### Search over pressure for a wanted band gap of YAl5N6 (P-3m1)

Sought: the pressure at which YAl5N6 (P-3m1) has a band gap of 0.454 eV, within 0.009 eV. Calculations with r2SCAN in VASP. Only the settings 0, 4, 8 and 12 GPa are available for runs.

Starting at 0 GPa, the result is 0.576 eV.

The first run used the extreme setting, and its value was too high, so only settings on one side remain. Next is 8 GPa, giving 0.458 eV.

That matches 0.454 eV within tolerance, and the search stops here, after two runs.